Matching a target Debye temperature within a set of crystals of space group P4/mmm

For 14 crystals of space group P4/mmm, the Debye temperature is computed candidate by candidate with MACE-MPA-0 in MACE until one reaches 631.42 K within 20.00 K. From earlier calculations, the candidates have the following volumes per atom:

```
candidate   volume per atom (Å³)
TiAl2Rh                   14.851
Sr2TaRuO6                 13.285
Ca2TaAlO6                 11.911
Zr2Ta2PC2N                12.817
CaIrSO2                   15.256
YAlN2                     12.304
Mg4PbBi2P2                28.674
NaGa6Pd                   19.898
MgFeCo2                   12.726
Mn2FeNi                   12.017
NbCo2Ru                   13.084
NaLaZr2O6                 14.365
TiCu2W                    14.275
Ti2MnFe                   13.017
```

Candidates are ordered using a trend found earlier for crystals of space group P4/mmm, in which a larger volume per atom mostly goes with a lower Debye temperature.

Starting with Sr2TaRuO6, the Debye temperature is 434.26 K. The last value lies below the target. Moving to a smaller volume per atom, Ca2TaAlO6 (11.911 Å³) is calculated, and 617.92 K is obtained. This crystal is therefore identified as the one sought, and no further candidates are examined.